# Picking out one of the crystals of space group R3m by its band gap

The question is which of 15 crystals of space group R3m has a band gap of 1.4 eV, within 0.2 eV. We calculate the band gap with HSE06 in VASP, one candidate at a time.

The table gives the mean atomic mass for each candidate, which we have already.

```
candidate    mean atomic mass (u)
GaCdAsS                        72
AlBN2                          16
Ga4CdSb4S                      91
Zn2Cd3Te3S2                    91
GaBAsP                         47
GaHgSbTe                      130
KNO3                           20
ScInSe2                        79
MgCd4Te5                      111
Zn3Hg2Se4S                     95
MgCdSe2                        74
ZnAl4As4S                      51
InGaZnO4                       45
Zn3Cd2Se4S                     77
MgTe                           76
```

We can lean on what is known for crystals of space group R3m. There, those with a higher mean atomic mass have mostly shown a smaller band gap, and this guides the choice.

First we calculate ZnAl4As4S. The result is 2.2 eV. The value is above the target, so we move to GaCdAsS, with its higher mean atomic mass of 72 u. It gives 1.4 eV. Since the result is within the tolerance of the target value, this is the crystal we wanted.